### Which of the crystals that contain zirconium meets a target band gap

Here the question is which of 13 crystals that contain zirconium reaches a band gap of 3.06 eV, within 0.20 eV. We answer it by calculating one candidate after another with LAK in VASP. Before these calculations, the crystal structures had been relaxed with PBEsol.

Each candidate's mean atomic mass is known in advance, as the following table shows.

\begin{tabular}{lr}
\hline
candidate & mean atomic mass (u) \\
\hline
Zr2CN (P4/mmm) & 52 \\
ZrNbPb2O6 (P4mm) & 69 \\
BaZr2SnO6 (P4/mmm) & 53 \\
Zr2TiNbSi4 (Pmm2) & 54 \\
ZrHfGe2O6 (P4/mmm) & 51 \\
ZrMoN2 (R-3m) & 54 \\
BaSrZrTiO6 (I-4) & 46 \\
BaSrZrTiO6 (P4\_2/m) & 46 \\
KLaZr2O6 (Amm2) & 46 \\
ZrHfNbN3 (Imm2) & 67 \\
SrZrO3 (Cmcm) & 45 \\
Zr2Pb3Se7 (I4/mmm) & 113 \\
ZrSiO (P4/nmm) & 45 \\
\hline
\end{tabular}

Earlier results indicate that, within crystals that contain zirconium, the band gap is mostly smaller where the mean atomic mass is higher. This trend guides the selection.

A calculation for SrZrO3, the first candidate, yields 4.29 eV. Too high, so we pick a crystal with a higher mean atomic mass. The choice is Zr2TiNbSi4, at 54 u, which gives 0.00 eV. To raise the result, the next candidate is BaSrZrTiO6 (P4_2/m), whose mean atomic mass of 46 u is lower. It gives 3.08 eV. This matches the target of 3.06 eV, and the search stops after three runs.